# Worked example: the strain along [010] under uniaxial stress at which Ti2CN (Pmm2) reaches a given volume per atom

The task is to find the strain along [010] under uniaxial stress at which Ti2CN (Pmm2) has a volume per atom of 10.12 Å³, within 0.01 Å³. Each trial is a PBEsol calculation in VASP. Runs are available at -0.8, 0, +0.8 and +1.6 % only, so the answer must be sought among these settings.

The first run, at 0 %, gives 10.02 Å³. Our value is too low at this stage. Since stretching a crystal usually gives it more volume, the next setting to try is +0.8 %, and it gives 10.07 Å³. A linear estimate from the last two runs puts the target at roughly +1.60 %. The nearest setting we can use is +1.6 %, and there the result is 10.11 Å³. This meets the target of 10.12 Å³ within the tolerance, and the search ends after three runs.